### Selection from crystals that contain vanadium by maximum zone-centre phonon frequency without LO shift

The search covers 10 crystals that contain vanadium, with a target maximum zone-centre phonon frequency without LO shift of 1003.14 cm⁻¹ and a tolerance of 30.00 cm⁻¹. The maximum zone-centre phonon frequency without LO shift of one candidate at a time is calculated with AM05 in SIESTA. Values of mean nearest-neighbour distance for all candidates are available from previous calculations:

```json
[
  {"candidate": "VN (WC type)", "mean nearest-neighbour distance (Å)": 2.046},
  {"candidate": "MgV2O6 (C2/m)", "mean nearest-neighbour distance (Å)": 1.741},
  {"candidate": "V2C (CdI2 type)", "mean nearest-neighbour distance (Å)": 2.008},
  {"candidate": "VCoSi (half-Heusler)", "mean nearest-neighbour distance (Å)": 2.324},
  {"candidate": "TaV2 (cubic Laves)", "mean nearest-neighbour distance (Å)": 2.641},
  {"candidate": "VW3 (Cmmm)", "mean nearest-neighbour distance (Å)": 2.653},
  {"candidate": "VMoH (Cm)", "mean nearest-neighbour distance (Å)": 1.779},
  {"candidate": "VSnS4 (Cmmm)", "mean nearest-neighbour distance (Å)": 2.387},
  {"candidate": "VSi (Cmmm)", "mean nearest-neighbour distance (Å)": 2.466},
  {"candidate": "V2Ni (antifluorite)", "mean nearest-neighbour distance (Å)": 2.385}
]
```

As a guide, earlier data on crystals that contain vanadium show that the maximum zone-centre phonon frequency without LO shift is mostly lower for those whose mean nearest-neighbour distance is larger.

The first candidate is TaV2, with a calculated maximum zone-centre phonon frequency without LO shift of 375.63 cm⁻¹.

The result is too low. The next candidate, VN, has a smaller mean nearest-neighbour distance (2.046 Å) and gives 616.17 cm⁻¹.

Too low. Moving to a smaller mean nearest-neighbour distance, the next candidate is MgV2O6 (1.741 Å), with a result of 998.28 cm⁻¹.

This crystal therefore meets the criterion, and the search stops after three runs.